**Picking a crystal by defect formation energy among zinc vacancies**

Among 13 zinc vacancies, I looked for one with a defect formation energy of 5.08 eV, give or take 0.10 eV. Each candidate was calculated separately with SevenNet-0 in SevenNet 0.13.0.

From earlier calculations we already know the outward shift of the neighbours of every candidate:

| candidate | crystal structure | defect | mean outward shift of neighbours (Å) |
|---|---|---|---|
| HfZn2GeO6 | R3 | Zn vacancy (site 2 of 2), cell of 39 atoms | 0.13 |
| Zn3CdSn2O8 | Pm | Zn vacancy (site 1 of 3), cell of 27 atoms | 0.10 |
| Zn5Cd2Se2S5 | R3m | Zn vacancy (site 1 of 5), cell of 41 atoms | 0.06 |
| MgZn2BeS4 | R3m | Zn vacancy (site 1 of 2), cell of 31 atoms | −0.08 |
| Zn2TeSe | P3m1 | Zn vacancy (next to 1 Se and 3 Te), cell of 35 atoms | −0.24 |
| Zn2Al3GaO8 | Cm | Zn vacancy (site 2 of 2), cell of 27 atoms | 0.12 |
| Zn3HgS4 | Pm | Zn vacancy (site 3 of 3), +2% biaxial strain in the (010) plane, cell of 31 atoms | −0.03 |
| ZnCuO2 | P3m1 | Zn vacancy, cell of 35 atoms | 0.25 |
| Zn | hcp | Zn vacancy, cell of 35 atoms | −0.07 |
| TiZn | CsCl type | Zn vacancy, cell of 31 atoms | −0.12 |
| Zn3CdO4 | P3m1 | Zn vacancy (site 1 of 3), cell of 31 atoms | 0.26 |
| Mg4ZnO5 | R-3m | Zn vacancy, cell of 39 atoms | 0.08 |
| Mg3ZnO4 | R-3m | Zn vacancy, cell of 31 atoms | 0.08 |

Earlier results for zinc vacancies show that a larger outward shift of the neighbours mostly goes with a higher defect formation energy, so that's a useful guide for picking the next candidate.

First up: the Zn vacancy in TiZn, with a defect formation energy of 1.50 eV. The value falls short, so the search moves to a larger outward shift of the neighbours. The Zn vacancy in ZnCuO2, with 0.25 Å, comes out at 3.81 eV. That's too low, so next is a crystal with a larger outward shift of the neighbours: the Zn vacancy in Zn3CdO4, at 0.26 Å. It gives 5.02 eV. This one meets the target of 5.08 eV, so the search ends here after three runs.